**Target maximum zone-centre phonon frequency without LO shift in crystals of space group Cmcm**

Goal: find one of 12 crystals of space group Cmcm with a maximum zone-centre phonon frequency without LO shift of 1011.89 cm⁻¹, within 30.00 cm⁻¹. Candidates are calculated one by one with PBE in the unnamed code. The table lists the mean nearest-neighbour distance of each candidate from earlier calculations.

```
candidate  mean nearest-neighbour distance (Å)
YGa2N3                                   2.031
MgSeO4                                   1.725
NbPO4                                    1.639
Au2GeP2                                  2.343
CuSeO4                                   1.722
Cu3Se2S                                  2.327
Au2PbP2                                  2.424
CoSO4                                    1.579
TaPO4                                    1.641
Na2FeO4                                  1.859
Na2SO4                                   1.746
CoB                                      1.959
```

The choice follows a trend seen in earlier results for crystals of space group Cmcm. When the mean nearest-neighbour distance is larger, the maximum zone-centre phonon frequency without LO shift is mostly lower.

First we calculate Na2FeO4. The maximum zone-centre phonon frequency without LO shift is 873.51 cm⁻¹.

The result is below the target. Next is CuSeO4, whose mean nearest-neighbour distance is smaller, at 1.722 Å. It gives 798.47 cm⁻¹.

Against the rule of thumb, CuSeO4 moved away from the target. Other factors than mean nearest-neighbour distance matter too. We go on. Since the value is too low, we try CoSO4, which has a smaller mean nearest-neighbour distance (1.579 Å). It gives 1135.05 cm⁻¹.

The last two results give a linear estimate: a mean nearest-neighbour distance of about 1.631 Å. Of the candidates left, NbPO4 is closest, at 1.639 Å. It gives 1016.96 cm⁻¹.

This crystal is the match. The search took four runs.